The thickness of a film with (101) faces is sought at which BeO (P4_2/mnm) has a surface energy of 1.830 J/m², to within 0.004 J/m². The surface energy is calculated with r2SCAN using the unnamed code. Calculations are available only at the following settings: 4.6, 7, 9.3 and 11.6 Å.

Starting at 11.6 Å, the calculation returns 1.840 J/m². The first run used the extreme setting at one end of the available range, and its value was already too high. Only settings on one side of it could therefore bring the value down, and the next run used 9.3 Å, which gave 1.839 J/m².

The last step went in the right direction but not far enough. The next run, further on at 7 Å, gives 1.829 J/m². The result agrees with the target of 1.830 J/m² within the tolerance, so no further runs were made.

The table below lists all runs described above, in the order in which they were made.

| thickness (Å) | surface energy (J/m²) |
|---|---|
| 11.6 | 1.840 |
| 9.3 | 1.839 |
| 7 | 1.829 |